The target is a volume per atom of 17.87 Å³ for Ga2Pt (antifluorite), within 0.01 Å³. The setting to vary is biaxial strain in the (001) plane. Each run uses vdW-DF-cx in SIESTA 5.4.2. The settings at which a calculation may be performed are restricted to -0.8, 0, +0.8 and +1.6 %.

The search begins at 0 %. There the value is 17.82 Å³.
So far the result was too low. It is known that stretching a crystal usually gives it more volume. That pointed to +1.6 % as the next setting. The run gave 17.96 Å³.
The last two runs give a straight line. That line hits the target at roughly +0.57 %. So the next run is at +0.8 %. It yields 17.87 Å³.
This is within the tolerance. The search ends here.

The next table gathers the runs. Each row is one run, in the order it was made.

```json
[
  {"strain (%)": 0, "volume per atom (Å³)": 17.82},
  {"strain (%)": 1.6, "volume per atom (Å³)": 17.96},
  {"strain (%)": 0.8, "volume per atom (Å³)": 17.87}
]
```